Finding the strain along [001] under uniaxial stress that gives WMoTe4 (C2/m) a target mean nearest-neighbour distance

We search for the strain along [001] under uniaxial stress that sets the mean nearest-neighbour distance of WMoTe4 (C2/m) to 2.7219 Å within 0.0006 Å. Each run uses rev-vdW-DF2 in VASP. Calculations are available only at -1.6, -0.8, 0, +0.8 and +1.6 %.

At +1.6 %, the first calculation yields 2.7344 Å. The current result is too high. It is known that stretching a crystal usually moves its atoms apart. This points to +0.8 %, which yields 2.7342 Å. The previous step helped but did not reach the target. We extend to 0 %, which gives 2.7328 Å. The direction is correct and the distance is not yet sufficient. A run at -1.6 % returns 2.7223 Å. The target, 2.7219 Å, is thus met within the tolerance. In total the search took four runs.